### Selecting from crystals that contain hafnium by maximum zone-centre phonon frequency without LO shift

Among 12 crystals that contain hafnium, which has a maximum zone-centre phonon frequency without LO shift of 801 cm⁻¹, within 20 cm⁻¹? To find out, we calculated the maximum zone-centre phonon frequency without LO shift of one candidate at a time with PBE in VASP.

From earlier calculations, the volume per atom of each candidate is known. We list these values here.

```
candidate     structure  volume per atom (Å³)
Hf8O13              R-3                  14.1
HfTaNbC3           I4mm                  11.6
HfPdSi             Pnma                  16.3
HfSiO4         I4_1/amd                  11.0
HfGe2SnO6        P4/mmm                  13.5
HfSe2          I4_1/amd                  27.0
HfTi2C3           P-3m1                  11.0
HfPb          CsCl type                  23.7
HfPdSn     half-Heusler                  21.4
HfCo          CsCl type                  15.8
HfZnO3              R3c                  11.9
Sr2HfTiO6          P4mm                  13.3
```

The choice is guided by earlier results for crystals that contain hafnium: those with a larger volume per atom mostly have a lower maximum zone-centre phonon frequency without LO shift.

1. The search begins with HfSiO4. Its maximum zone-centre phonon frequency without LO shift is 988 cm⁻¹.
2. This is too high, so the next candidate should have a larger volume per atom. We chose Hf8O13, with a volume per atom of 14.1 Å³, which gives 740 cm⁻¹.
3. The linear estimate based on the last two results is a volume per atom of about 13.3 Å³. We therefore calculated Sr2HfTiO6, whose volume per atom of 13.3 Å³ is the closest among those left, and obtained 793 cm⁻¹.

The search is complete: this is the crystal being looked for.